## Tuning the volume per atom of TaRuWMo (F-43m) by biaxial strain in the (001) plane

At which biaxial strain in the (001) plane does the volume per atom of TaRuWMo (F-43m) reach 15.986 Å³, within 0.030 Å³? This was determined by PBEsol calculations in GPAW 26.7.0. Only the following settings can be computed: 0, +1, +2 and +3 %.

The search begins at 0 %, where the result is 15.436 Å³. The result up to this point is too low. Given that stretching a crystal usually gives it more volume, the setting +1 % is taken next, and it gives 15.617 Å³.

From a linear estimate based on the last two runs, about +3.0 % is expected to give the target. The calculation is therefore run at +3 % and returns 15.991 Å³. With 15.991 Å³ at +3 %, the target of 15.986 Å³ is met after three runs.